**Search for a target ionisation energy among films that contain gallium**

The question is which of 13 films that contain gallium has an ionisation energy within 0.03 eV of 5.48 eV. r2SCAN calculations in VASP are done for one candidate at a time. Earlier calculations provide the mean nearest-neighbour distance for all candidates, as listed below.

```
candidate          crystal structure    film  mean nearest-neighbour distance (Å)
AlGa2Sb2As(11-20)               P3m1   6.4 Å                                2.551
Ga3AlAs4(11-20)                 P3m1   6.0 Å                                2.431
Al2GaAsP2(11-20)                P3m1   7.8 Å                                2.347
GaIn2AsP2(010)                  Imm2  18.4 Å                                2.443
AlGa2InP4(010)                    Cm   7.8 Å                                2.348
GaInAsN(11-20)                  P3m1   3.8 Å                                2.031
Ga2BAs3(11-20)                  P3m1   7.7 Å                                2.236
GaP(110)                 zinc blende  11.5 Å                                2.337
Ga3Sb2As(010)                   Imm2   6.3 Å                                2.535
GaAgO2(11-20)                   R-3m   4.5 Å                                1.921
Ga2InP3(110)                  Cmc2_1  11.6 Å                                2.368
MgScGaO4(11-20)                  R3m   6.6 Å                                1.927
GaHgSbTe(11-20)                  R3m   6.6 Å                                2.661
```

Earlier results for films that contain gallium show that those with a larger mean nearest-neighbour distance mostly have a lower ionisation energy. This was used to guide the choice.

AlGa2InP4(010) is calculated first. Its ionisation energy is 5.77 eV. The value is above the target, and AlGa2Sb2As(11-20), with a larger mean nearest-neighbour distance of 2.551 Å, is tried next. It gives 5.09 eV. From the last two results, a linear estimate gives roughly 2.435 Å for the mean nearest-neighbour distance. The candidate left that comes nearest is Ga3AlAs4(11-20) (2.431 Å). It gives 5.62 eV. A straight line through the last two results puts the target at a mean nearest-neighbour distance of about 2.463 Å. Of the candidates left, GaIn2AsP2(010) comes nearest, with 2.443 Å, and it gives 5.17 eV. Based on the results and the rule used to guide the search, the crystal sought should have a mean nearest-neighbour distance between 2.431 Å and 2.443 Å. None of the remaining candidates falls within these limits, so the search was stopped. The nearest value came from Ga3AlAs4(11-20) (5.62 eV).